## The lattice parameter c of BiSbTeSe2 (P2/m) as a function of share of Se replaced by P

The aim was to find the share of Se replaced by P at which BiSbTeSe2 (P2/m) has a lattice parameter c of 9.892 Å, to within 0.002 Å, using PBE+D3(BJ) calculations in VASP 6.6.1. Calculations are available only at 0, 6.25, 12.5 and 25 %, so the answer is limited to these settings.

A first calculation at 0 % yields 9.915 Å.

With the first run at an extreme setting giving too high a value, there was only one way to go, and 6.25 % was run next, giving 9.891 Å. This is within the tolerance, which ends the search after two runs.